Using PBE+D4 in CP2K 2026.2, we calculate the bulk modulus of 12 crystals of two elements one by one until one reaches 77 GPa within 2 GPa.

Earlier calculations have already provided the mean nearest-neighbour distance of every candidate:

| candidate | structure | mean nearest-neighbour distance (Å) |
|---|---|---|
| CuCl | wurtzite | 2.3013 |
| BaSr | CsCl type | 4.2683 |
| AuSe3 | P4/mmm | 2.5960 |
| As2Se3 | C2/m | 2.5504 |
| GaSb | zinc blende | 2.6568 |
| Li2O | antifluorite | 1.9898 |
| LaP | rock salt | 3.0046 |
| LaSb | rock salt | 3.2425 |
| GaP | NiAs type | 2.5583 |
| SiC | R-3m | 1.7550 |
| HgTe | zinc blende | 2.8508 |
| As2Te3 | C2/m | 2.7627 |

For crystals of two elements, earlier results link a larger mean nearest-neighbour distance mostly to a lower bulk modulus. The next candidate is chosen accordingly. We start with SiC. Its bulk modulus comes out as 198 GPa. Above target. The next candidate, LaSb, has a larger mean nearest-neighbour distance of 3.2425 Å and gives 57 GPa. A straight line through the last two results meets the target at a mean nearest-neighbour distance of about 3.0315 Å, so we calculate LaP, the nearest remaining at 3.0046 Å, and get 78 GPa. The calculation for LaP gives 78 GPa, meeting the target. The search ends after three runs.